Looking through crystals of space group Im-3m for a crystal with a given longitudinal speed of sound

Which of 17 crystals of space group Im-3m has a longitudinal speed of sound of 6.129 km/s, within 0.100 km/s? We calculate the longitudinal speed of sound one candidate at a time with PBEsol in the unnamed plane-wave code. For each candidate, the mean nearest-neighbour distance is known from earlier calculations and appears below.

```
candidate  mean nearest-neighbour distance (Å)
Al4Co3Ni                                  2.46
Ti3Mo5                                    2.70
K4I3Cl                                    3.58
Sc4Al3Ru                                  2.86
AlNi4Ge3                                  2.51
Sc4AlRu3                                  2.78
TaW7                                      2.74
Al4NiRu3                                  2.56
Hf3VCo4                                   2.65
V7Pt                                      2.57
V3W5                                      2.67
V3Mo5                                     2.65
Nb3W5                                     2.76
Al4Ni3Ru                                  2.51
V7Rh                                      2.56
Al3Ni4Ge                                  2.48
Th4As3P                                   3.10
```

Among crystals of space group Im-3m, a larger mean nearest-neighbour distance has mostly gone with a lower longitudinal speed of sound in earlier results, which helps us decide what to try.

First up is V3W5. Its longitudinal speed of sound is 5.269 km/s. Since the result is below the target, we pick a crystal with a smaller mean nearest-neighbour distance, namely Al4Co3Ni (2.46 Å). It gives 6.943 km/s. That is too high, so the next candidate should have a larger mean nearest-neighbour distance: Hf3VCo4, with 2.65 Å. It gives 4.725 km/s. With the result below the target, the next choice is Al3Ni4Ge, which has a smaller mean nearest-neighbour distance of 2.48 Å. Its result is 6.211 km/s. That matches the target of 6.129 km/s, so this is the crystal we were looking for, found after four runs.